This search concerns 12 crystals that contain lithium, of which one with an elastic constant C44 within 3 GPa of 65 GPa is to be found. Each candidate is evaluated separately in the chgnet package with CHGNet 0.3.0.

The mean nearest-neighbour distance of each candidate is known from earlier calculations and is listed below.

| candidate | structure | mean nearest-neighbour distance (Å) |
|---|---|---|
| Li2NbVO6 | R-3 | 1.9384 |
| LiZnP | half-Heusler | 2.4821 |
| Li2NbBiO6 | R3 | 1.9883 |
| Li2NbBiO6 | R-3 | 1.9868 |
| Li2TiMoO6 | R3 | 1.9024 |
| Li4Co3RuO8 | R-3m | 2.0076 |
| LiZnN | half-Heusler | 2.1327 |
| LiTiO2 | P4/mmm | 1.9864 |
| LiTaO3 | R3c | 1.9637 |
| Li2MoSnO6 | R3 | 1.9919 |
| LiInTe2 | I-42d | 2.7810 |
| Li2SnO2 | P-3m1 | 2.0991 |

In earlier results for crystals that contain lithium, the mean nearest-neighbour distance and the elastic constant C44 mostly move in opposite directions: a larger mean nearest-neighbour distance goes with a lower elastic constant C44. This trend is used in selecting the next candidate. The search begins with Li2MoSnO6, giving 3 GPa. As the last result is too low, Li2NbVO6, with a smaller mean nearest-neighbour distance (1.9384 Å), was calculated next and gave 85 GPa. A linear estimate from the last two points places the target near a mean nearest-neighbour distance of 1.9514 Å. The closest remaining candidate is LiTaO3, at 1.9637 Å, which yielded 67 GPa. This crystal reproduces 65 GPa within the tolerance and is therefore the one that was looked for.